At which share of Al replaced by Ga does the volume per atom of AlCdAsSe (R3m) reach 26.44 Å³, within 0.03 Å³? Calculations with PET-OMat-S in UPET answer this. Keep in mind that the crystal can be computed at 0, 33.3, 66.7 and 100 % only.

A first run is made at 0 %, and it gives 26.24 Å³. Next comes 66.7 %, which gives 26.50 Å³. It is chosen because the first run, made at the extreme setting, gave a value that was too low, so only settings on the opposite side are left to try. The target lies between the results at 0 % and 66.7 %, so the next run is at 33.3 %, between the two. It gives 26.37 Å³. The search ends without a match. The results for 33.3 % and 66.7 %, which sit next to each other among the available settings, lie on either side of 26.44 Å³, and neither is within the tolerance. The best of them is 66.7 % with 26.50 Å³. A straight line between them meets the target near 51 %.